Adjusting biaxial strain in the (111) plane to bring Co5CuS8 (F-43m) to a target mean nearest-neighbour distance

I search for the biaxial strain in the (111) plane that gives Co5CuS8 (F-43m) a mean nearest-neighbour distance of 2.175 Å (tolerance 0.001 Å), calculating with PBEsol in VASP. My calculations are restricted to -0.5, 0, +0.5 and +1 %, so the answer has to come from those runs.

The first setting I try is 0 %. Result: 2.169 Å.

The value so far is too low. Since stretching a crystal usually moves its atoms apart, I moved to +0.5 %, which gives 2.172 Å.

From a straight line through the last two runs the target should lie at about +1.00 %. At +1 %, the closest I can use, I get 2.175 Å.

Close enough to 2.175 Å. I stop the search after three runs.